For SbAsN2 (single layer), the biaxial strain in its plane was sought at which the minimum direct gap equals 1.83 eV to within 0.01 eV, using PySCF 2.15.1 with revPBE. All structures were relaxed beforehand with PBE, and these geometries were kept for the present calculations. Runs can be carried out at 0, +0.75, +1.5 and +2.25 % and at no other settings.

The search was started at +2.25 %, where a value of 1.71 eV was obtained. The first run was made at the extreme end of the available settings, and its result was too low. Only settings on one side therefore remain, and +1.5 % was taken next. It gave 1.77 eV. A straight line through the last two runs reaches the target at about +0.75 %. The nearest available setting, +0.75 %, gave 1.83 eV. The target of 1.83 eV is thereby met within the tolerance, and the search was stopped.